# Search among crystals of space group C2/m for a target density

Which of 12 crystals of space group C2/m has a density of 6.1 g/cm³, within 0.3 g/cm³? We calculate the density for one candidate at a time, with PBEsol in VASP 6.6.1.

The mean atomic mass of each candidate is already known:

| candidate | mean atomic mass (u) |
|---|---|
| Al3Ni | 34.9 |
| CaMgSe2 | 55.6 |
| Cs3Cu8Se6 | 81.2 |
| ZrMnAu | 114.4 |
| Ta2Nb3VC6 | 63.6 |
| LaGaAu2O4 | 83.3 |
| YSc2GaN4 | 38.1 |
| YCu3Au2O6 | 64.1 |
| Ta3Nb4C7 | 71.3 |
| TaPt2Te2Se4 | 126.9 |
| TaW7 | 183.5 |
| Y2Cu3BiO6 | 56.1 |

For crystals of space group C2/m, earlier results link a higher mean atomic mass mostly to a higher density. The next candidate is chosen accordingly.

1. The first calculation, for ZrMnAu, gives 11.1 g/cm³.
2. Above target. The next candidate, YCu3Au2O6, has a lower mean atomic mass of 64.1 u and gives 7.2 g/cm³.
3. A straight line through the last two results puts the target at a mean atomic mass of about 49.9 u. Of the remaining candidates, CaMgSe2 comes nearest (55.6 u) and gives 3.4 g/cm³.
4. The result is below the target, so the next candidate has a higher mean atomic mass. Ta2Nb3VC6, at 63.6 u, gives 9.9 g/cm³.
5. Since the value is too high, we pick Y2Cu3BiO6, whose mean atomic mass is lower at 56.1 u. The result is 6.0 g/cm³.

With the target, 6.1 g/cm³, met, this is the crystal sought. The search ends after five runs.